### Targeting a given minimum direct gap within crystals that contain aluminium

The search covers 10 crystals that contain aluminium, with the aim of finding a minimum direct gap of 4.8 eV (tolerance 0.1 eV). Candidates were calculated one after another with G0W0@PBEsol in VASP 6.6.1. Structural relaxation was carried out beforehand with PBE. The following table lists the known mean atomic mass of each candidate.

\begin{tabular}{lrr}
\hline
candidate & structure & mean atomic mass (u) \\
\hline
Al2InP3 & Pmm2 & 44 \\
Al3BN4 & Pmm2 & 18 \\
Al2GaN3 & P3m1 & 28 \\
AlBP2 & P3m1 & 25 \\
ScAl2BiO6 & R3 & 40 \\
AlInSbP & Pmm2 & 74 \\
Al4AsP3 & P-4m2 & 34 \\
Al2CS & R3m & 25 \\
AlB2N3 & Imm2 & 15 \\
ScAlO3 & R32 & 24 \\
\hline
\end{tabular}

Among crystals that contain aluminium, a higher mean atomic mass has mostly gone with a smaller minimum direct gap in earlier results, and the selection was made accordingly.

For Al3BN4, the first candidate, the calculated minimum direct gap is 4.3 eV.

The result is too low. The next candidate, AlB2N3, has a lower mean atomic mass (15 u) and gives 4.8 eV.

With this result within the tolerance, the search is complete. It required two runs.